The question is which of 10 crystals that contain tin reaches a density of states near the Fermi level of 0.08 states/eV per atom, to within 0.02 states/eV per atom. Each candidate is calculated in turn using PBE+D3(BJ) in GPAW 26.7.0. The mean nearest-neighbour distance of each candidate is known from earlier calculations and is listed in the table below.

```
candidate          mean nearest-neighbour distance (Å)
GeSnTe2S2 (Pm)                                    2.66
W2SnS6 (P3m1)                                     2.47
AlSn (CsCl type)                                  3.04
PtSnSe3S (P3m1)                                   2.59
TaSnTe2S2 (P-6m2)                                 2.88
HfSnTeSe3 (Cm)                                    2.72
TaSnS4 (P-3m1)                                    2.52
SnTe2 (P6_3mc)                                    2.99
TiSnTe2S2 (Pm)                                    2.57
ReSnSe2S2 (P3m1)                                  2.56
```

The next candidate was chosen using a trend from earlier results for crystals that contain tin: a larger mean nearest-neighbour distance mostly goes with a higher density of states near the Fermi level.

GeSnTe2S2 is calculated first, with a result of 0.37 states/eV per atom. Since the value is too high, the next candidate is TaSnS4, with a smaller mean nearest-neighbour distance of 2.52 Å. Its result is 0.32 states/eV per atom. Because this is too high, we move to a smaller mean nearest-neighbour distance and calculate W2SnS6, whose mean nearest-neighbour distance is 2.47 Å. This gives 0.07 states/eV per atom. The target is met by W2SnS6, with 0.07 states/eV per atom. The search took three runs.